# How I found the biaxial strain in the (10-10) plane for a chosen mean nearest-neighbour distance in Mg2AsI (P3m1)

The question is at which biaxial strain in the (10-10) plane the mean nearest-neighbour distance of Mg2AsI (P3m1) reaches 2.7089 Å, within 0.0020 Å. I answered it with PET-OMat-S calculations in UPET. For this I'm restricted to runs at -2.25, -1.5, -0.75 and 0 %.

First I tried 0 %. That gives 2.7208 Å. So far the value is too high. We know that stretching a crystal usually moves its atoms apart, so the next setting I tried was -1.5 %. It gave 2.6950 Å.

A straight line through the last two runs reaches the target at about -0.69 %. The nearest setting I can use is -0.75 %, which gives 2.7078 Å. That meets the target within the tolerance, after three runs.